Using PBE in GPAW, we calculate the transverse speed of sound of 9 crystals of space group Pm-3m that contain germanium one by one until one reaches 2.03 km/s, within 0.08 km/s. Before the search begins, the mean atomic mass is already available for every candidate, as shown below.

| candidate | mean atomic mass (u) |
|---|---|
| Mg8Si3Ge | 29.3 |
| GePb3Se4 | 126.3 |
| Sc3AlGe | 46.9 |
| Ge | 72.6 |
| Ge3PbSe4 | 92.6 |
| Ge4Te3S | 88.2 |
| Ge4TeS3 | 64.3 |
| Mg8SiGe3 | 36.7 |
| Sc3GaGe | 55.4 |

Within crystals of space group Pm-3m that contain germanium, the transverse speed of sound has mostly been lower where the mean atomic mass is higher, according to earlier results. This rule, limited to crystals of space group Pm-3m that contain germanium, steers the choice of candidates.

The search starts with Sc3GaGe, which gives 3.17 km/s. That is too high, so the next candidate has a higher mean atomic mass: Ge4Te3S, with 88.2 u. It gives 2.71 km/s. Since the result lies above the target, we turn to a crystal with a higher mean atomic mass. This is GePb3Se4, at 126.3 u, and it gives 1.98 km/s. This is close enough to 2.03 km/s, so this crystal is the answer to the search.